## Tuning the volume per atom of AlN (rock salt) by biaxial strain in the (001) plane

We seek the biaxial strain in the (001) plane at which AlN (rock salt) has a volume per atom of 7.99 Å³, to within 0.02 Å³. The volume per atom is calculated with r2SCAN using the unnamed plane-wave code. Consider only -3.6, -2.4, -1.2 and 0 %, since runs at any other setting are not possible here.

At 0 %, the calculation yields 8.23 Å³. The value so far is too high. Since stretching a crystal usually gives it more volume, the next setting is -1.2 %. It gives 8.11 Å³. A straight line through the last two runs reaches the target at about -2.4 %. The nearest available setting is -2.4 %, which gives 8.00 Å³. The value is accepted. In total, three runs were made.

The following table lists each run in turn, from first to last.

```
strain (%)  volume per atom (Å³)
0                           8.23
-1.2                        8.11
-2.4                        8.00
```